For 9 crystals that contain zinc, the minimum direct gap is not yet known. The crystal that reaches 1.65 eV, within 0.04 eV, is located by calculating the candidates successively with WC in SIESTA. Earlier calculations provide the volume per atom for every candidate. These values are given in the following table.

| candidate | structure | volume per atom (Å³) |
|---|---|---|
| K4ZnAs2 | C222_1 | 32.69 |
| Zn3HgSe2S2 | Amm2 | 22.88 |
| ZnGaPS | R3m | 19.92 |
| ZnCdSe2 | R3m | 25.82 |
| MgZn2Se3 | I-4m2 | 24.16 |
| MgZnCdTe3 | P3m1 | 32.31 |
| ZnCdGe2O6 | R3 | 10.75 |
| Zn3CdS4 | Cm | 20.90 |
| MgZnO2 | P3m1 | 11.93 |

The choice follows a trend seen in earlier results for crystals that contain zinc, in which a larger volume per atom mostly goes with a smaller minimum direct gap. The first candidate is Zn3CdS4, for which the minimum direct gap comes out as 1.87 eV. This is too high, so a crystal with a larger volume per atom is taken next: MgZn2Se3, whose volume per atom is 24.16 Å³. It gives 1.66 eV. This value agrees with the target of 1.65 eV within the tolerance, so this crystal is the one sought.